## Adjusting the strain along [100] under uniaxial stress to reach a required volume per atom of FeAgO2 (Cmcm)

At which strain along [100] under uniaxial stress does the volume per atom of FeAgO2 (Cmcm) come to 13.07 Å³, within 0.01 Å³? This was determined from PET-OMat-S calculations in UPET. It should be kept in mind that calculations are possible at 0, +1, +2 and +3 % and at no other settings.

The first run, at 0 %, gives 12.85 Å³.

The value so far is too low. Since stretching a crystal usually gives it more volume, the next run uses +2 %, which gives 12.99 Å³.

From a straight line through the two most recent results, the target should be met near +3.1 %. The run was made at +3 %, the nearest possible setting, giving 13.06 Å³.

That lies within the tolerance, and no further runs were needed.